### Matching a set band gap among crystals that contain niobium

Which of 10 crystals that contain niobium has a band gap of 2.358 eV, within 0.100 eV? The band gap is calculated with optB86b-vdW in VASP 6.6.1, one candidate at a time. The geometries come from an earlier relaxation with LDA.

The candidates and their known mean atomic masses:

```
candidate          mean atomic mass (u)
NaTaNbCuO6 (R3)                   45.64
K2Li8TaNbO10 (P1)                 25.80
LiNbO3 (R3c)                      29.57
NbWCN (Pmn2_1)                    75.69
NbWCN (Cm)                        75.69
NaLiTaNbO6 (R3)                   39.98
Nb2W3C2N3 (Pm)                    80.34
Nb2Si3Sn2C3 (R3m)                 54.35
TiTaNbC3 (P3m1)                   59.63
KNaTaNbO6 (R3)                    43.19
```

Earlier results show a pattern for crystals that contain niobium. Those with a higher mean atomic mass mostly have a smaller band gap, which guides the next pick.

First: TiTaNbC3, with a band gap of 0.000 eV.

To bring the value up, LiNbO3 follows, whose mean atomic mass of 29.57 u is lower. Result: 3.448 eV.

The last two results, on a straight line, call for a mean atomic mass near 39.07 u. NaLiTaNbO6 comes closest with 39.98 u and gives 3.278 eV.

Too high, so next is Nb2Si3Sn2C3, with its higher mean atomic mass (54.35 u). It comes out at 0.000 eV.

Joining the last two results by a straight line points to a mean atomic mass of about 44.01 u. Among the rest, KNaTaNbO6, at 43.19 u, is closest. Its result is 2.341 eV.

That matches the target of 2.358 eV, so this is the crystal sought. The search ends after five runs.